We ask at which share of K replaced by Rb the mean nearest-neighbour distance of K2SeBr6 (I4/mmm) reaches 2.8818 Å, within 0.0009 Å, and answer with PET-OMat-S calculations in UPET 0.3.1. Here the calculation accepts only a few settings, namely 0, 25, 50, 75 and 100 %.

Our first setting is 50 %. It gives 2.8726 Å.

That is too low, and one run does not show which way to go, so we try 0 %. It gives 2.8625 Å.

A straight line through the last two runs reaches the target at about 96 %. The nearest available setting is 100 %, which gives 2.8814 Å.

This is within the tolerance, so the search stops here.